At which biaxial strain in the (010) plane does the mean nearest-neighbour distance of Al4Ga4PN7 (Cm) come to 1.9423 Å, within 0.0020 Å? Calculations with MACE-MPA-0+D3(BJ) in MACE are used to answer this. Results can be obtained for -2.4, -1.2, 0, +1.2 and +2.4 %, and for no setting in between or beyond.

A first run at 0 % yields 1.9312 Å.

The last result is too low. Given that stretching a crystal usually moves its atoms apart, the search moves to +1.2 %. This setting yields 1.9414 Å.

The value falls inside the tolerance, which ends the search.